For Al3SbAsP (Cm), the aim is to locate the biaxial strain in the (001) plane at which the density equals 3.28 g/cm³ within 0.01 g/cm³. The runs below were done with PBE in CP2K. For this question the available runs cover 0, +1.5, +3 and +4.5 % only.

At 0 %, the starting point, the calculation yields 3.46 g/cm³. So far the result is too high. It is known that stretching a crystal usually lowers its density, so +1.5 % is the natural next step, and it gives 3.40 g/cm³. A linear estimate from the last two results puts the target near +4.5 %, so the next run is at +4.5 %, the closest setting available, and gives 3.28 g/cm³. The target of 3.28 g/cm³ is met at +4.5 %, where the value is 3.28 g/cm³, after three runs in total.